To find where the density of Bi4AsBrO4 (C2/m) equals 9.010 g/cm³ within 0.004 g/cm³, we vary the strain along [100] under uniaxial stress and calculate each setting with SevenNet-0 in SevenNet. We compute this quantity only at -3, -2, -1 and 0 %.

We start at 0 % and obtain 8.931 g/cm³. The value so far is too low. Since stretching a crystal usually lowers its density, the next run uses -1 %, which gives 8.959 g/cm³. Drawing a straight line through the two latest results places the target at about -2.8 %. At the nearest setting, -3 %, we find 9.011 g/cm³. This run satisfies the tolerance and completes the search.